To find which of 12 crystals of four elements reaches a mean nearest-neighbour distance of 2.5667 Å to within 0.0300 Å, candidates were calculated in turn using PBE as implemented in CP2K 2026.2. Each candidate's mean atomic mass, which is known in advance, appears in the following table.

| candidate | structure | mean atomic mass (u) |
|---|---|---|
| InCuSi2O6 | C2/c | 33.1 |
| Ba2CdWO6 | Fm-3m | 66.7 |
| ZrTaWSi6 | P2 | 69.4 |
| RbKCd2F6 | Fm-3m | 46.3 |
| BaNiSeO | Cmcm | 72.7 |
| TiMo2SnS8 | C2/m | 51.2 |
| CaTi2PbO6 | P4/mmm | 43.9 |
| NiPdPtRu3 | Pmm2 | 110.6 |
| ZrHfTi2N4 | C2/m | 52.7 |
| ZnCdW2O8 | P2 | 56.1 |
| SrBIF4 | F-43m | 43.0 |
| Ba2ZnTeO6 | Fm-3m | 56.4 |

Among crystals of four elements, a higher mean atomic mass has in earlier results mostly gone with a larger mean nearest-neighbour distance, which served as a guide in choosing the next candidate.

A calculation for TiMo2SnS8, the first candidate, yields 2.4469 Å. The value being too low, the search turns to Ba2ZnTeO6, which has a higher mean atomic mass (56.4 u). Its calculated value is 2.2054 Å. For Ba2ZnTeO6, the value went in the opposite direction to that expected, so the mean atomic mass alone does not determine the outcome. Since the value falls short of the target, the next candidate is BaNiSeO, whose mean atomic mass is higher at 72.7 u. Its result is 2.2912 Å. Since the value falls short of the target, the next candidate is NiPdPtRu3, whose mean atomic mass is higher at 110.6 u. Its result is 2.5759 Å. This crystal is therefore the one that was sought, and the search ended there.